## Finding the pressure at which NbRu (P4/mmm) reaches a given density

The task is to determine the pressure that brings the density of NbRu (P4/mmm) to 10.19 g/cm³, allowing a deviation of 0.03 g/cm³. Each run is a PET-OMat-S calculation in UPET. Consider only 0, 3, 6 and 12 GPa, since runs at any other setting are not possible here.

A first calculation at 0 GPa gives 10.00 g/cm³.

The value so far is too low. Since pressure raises the density, the next setting is 6 GPa. It gives 10.26 g/cm³.

The line through the two most recent results meets the target at roughly 4.4 GPa. Rounded to an available setting, this is 3 GPa, giving 10.13 g/cm³.

The settings 3 GPa and 6 GPa are neighbours, and the target 10.19 g/cm³ lies between their results, but neither result is within the tolerance. The closer of the two is 3 GPa, with 10.13 g/cm³. Linear interpolation between the two results reaches the target at about 4.4 GPa.

The following table lists each run in turn, from first to last.

```
pressure (GPa),density (g/cm³)
0,10.00
6,10.26
3,10.13
```